Finding the pressure that gives K3ICl2 (P-6m2) the wanted minimum direct gap

This search looks for the pressure that gives K3ICl2 (P-6m2) a minimum direct gap of 5.505 eV, within 0.010 eV. All runs use G0W0@LDA in ABINIT 10.8.3. The structures used here come from an earlier relaxation with LDA. The available settings are 0, 2, 4, 6 and 8 GPa, and no others can be run.

Starting at 0 GPa, we get 5.629 eV. With the first run at one end of the range and its value too high, the remaining choices all lie on one side. Running 2 GPa gives 5.609 eV. The step helped but did not get us there, so we push on to 4 GPa, which gives 5.569 eV.

A straight line through the last two runs reaches the target at about 7.2 GPa. The nearest available setting is 8 GPa, which gives 5.415 eV. From a straight line through the last two points, the target should be at roughly 5.7 GPa. At 6 GPa, the nearest setting, we get 5.507 eV. The target of 5.505 eV is met within the tolerance, and the search ends here.